## Selecting a crystal from crystals that contain calcium by its density

To find which of 11 crystals that contain calcium reaches a density of 3.50 g/cm³ within 0.10 g/cm³, the candidates are calculated in turn with PBEsol+D3 in GPAW.

For all candidates, the mean atomic mass is available before the search begins. The values are as follows.

```
candidate            mean atomic mass (u)
Ca3SnO (Pm-3m)                      50.99
SrCaSn2O6 (P4/mmm)                  46.11
CaSn2PbO6 (P4/mmm)                  58.07
CaLi2GeO4 (I-42m)                   23.82
CaSnO3 (R-3)                        41.36
CaCuP (P6_3/mmc)                    44.87
CaCuAs (P6_3/mmc)                   59.52
CaAl2 (cubic Laves)                 31.35
Ca6GeSnO2 (Fm-3m)                   46.38
Ca3GeO (Pm-3m)                      41.77
CaSO4 (F-43m)                       22.69
```

Previous results for crystals that contain calcium point to a common trend, in which candidates with a higher mean atomic mass mostly have a higher density. This trend is used to pick the next candidate. The first candidate is Ca3SnO, with a calculated density of 3.96 g/cm³. The result is above the target. The search therefore moves to a crystal with a lower mean atomic mass, Ca6GeSnO2 (46.38 u), which gives 3.72 g/cm³. From the last two points, a straight line predicts a mean atomic mass of roughly 42.15 u. The nearest remaining crystal is Ca3GeO, with 41.77 u. It yields 3.46 g/cm³. That meets the target of 3.50 g/cm³ within the tolerance, and the search stops after three runs.